At which pressure does the lattice parameter b of K6Si2O7 (P2_1/c) reach 8.5900 Å, within 0.0300 Å? Calculations with MACE-MPA-0 in MACE can answer this. Runs were possible at a fixed set of settings only. These were 0, 4, 8 and 16 GPa.

The search begins at 0 GPa, with a result of 8.9809 Å. The current value is too high. Here the physics helps, since pressure usually shortens the lattice parameters. The next setting is therefore 4 GPa. It gives 8.7948 Å. A linear estimate puts the target at roughly 8.4 GPa. We try 8 GPa, the nearest setting, and get 8.6568 Å. This is closer, but not there yet. We push on to 16 GPa and get 8.4983 Å. Between 8 GPa and 16 GPa there are no other settings to try. Their results fall on either side of 8.5900 Å, but neither is close enough. The nearer one is 8 GPa, which gives 8.6568 Å. A straight line between the two results crosses the target at about 11.4 GPa.